# Target maximum lasting d-shell moment in crystals of two elements

Goal: find one of 12 crystals of two elements with a maximum lasting d-shell moment of 0.52 μB, within 0.02 μB. Candidates are calculated one by one with PBEsol+DMFT in w2dynamics 1.1.5 on the bands of Quantum ESPRESSO 7.5. The structures used here come from an earlier relaxation with r2SCAN. DMFT describes the paramagnet at 600 K. Earlier calculations provide the maximum instantaneous d-shell moment for all candidates, as listed here.

```
candidate  structure  max. instantaneous moment of a d shell (μB)
VS            I4_1md                                         1.91
Nb2W          I4/mmm                                         1.72
InNi3       P6_3/mmc                                         1.00
Nb4N3         I4/mmm                                         1.63
Ta3Rh          Pm-3n                                         1.30
Ti3Mo2          R-3m                                         1.74
CrCo5           Amm2                                         2.15
MoP        rock salt                                         1.83
VW2           I4/mmm                                         1.78
MnNi3         I4/mmm                                         3.61
TaRu3       P6_3/mmc                                         1.54
NbPt2         I4/mmm                                         1.68
```

The choice follows a trend seen in earlier results for crystals of two elements. When the maximum instantaneous d-shell moment is larger, the maximum lasting d-shell moment is mostly larger too.

The first candidate is InNi3. Its maximum lasting d-shell moment comes out as 0.18 μB. This falls short. The next candidate, Ta3Rh, has a larger maximum instantaneous d-shell moment of 1.30 μB. Its result is 0.03 μB. The result for Ta3Rh moved away from the target, against the rule of thumb. So maximum instantaneous d-shell moment is not all that counts. The search goes on. Because the value is below the target, Nb4N3 is tried next, since its maximum instantaneous d-shell moment of 1.63 μB is larger. It returns 0.09 μB. Too low. We pick a candidate with a larger maximum instantaneous d-shell moment, VS (1.91 μB). The result is 0.33 μB. By a straight line through the last two points, the target lies at a maximum instantaneous d-shell moment near 2.13 μB. We pick CrCo5, with 2.15 μB. It gives 0.53 μB. This is the one that was looked for. The search stops after five runs.